Searching among crystals that contain niobium for a given maximum zone-centre phonon frequency without LO shift

Candidates from a set of 12 crystals that contain niobium are calculated in turn, with LDA in VASP, until one has a maximum zone-centre phonon frequency without LO shift within 20.0 cm⁻¹ of 250.0 cm⁻¹.

Earlier calculations give the volume per atom for every candidate. The values are as follows.

```
candidate	volume per atom (Å³)
TaNbN2 (Imm2)	10.508
TiNbRu2 (Heusler)	14.536
TaNbBi2 (Imm2)	21.964
TiNbMo2 (Heusler)	15.461
NbAlPb2O6 (P4/mmm)	11.855
TaNbSb2 (Imm2)	20.375
TaNbAs2 (Imm2)	16.940
LiNbO3 (R3c)	10.166
NbMo (Cmmm)	16.125
NbAuN2 (R-3m)	12.830
TaNbP2 (Imm2)	15.320
Nb4GeC3 (P-43m)	15.711
```

Previous results for crystals that contain niobium relate the two properties. Those with a larger volume per atom mostly have a lower maximum zone-centre phonon frequency without LO shift, and this directs the choice.

Starting with TaNbBi2, the result is 220.1 cm⁻¹. The result falls short of the target. The next candidate should have a smaller volume per atom, and TaNbSb2, at 20.375 Å³, is chosen. It yields 244.9 cm⁻¹. The result matches the target of 250.0 cm⁻¹ within the tolerance. This crystal is the one looked for.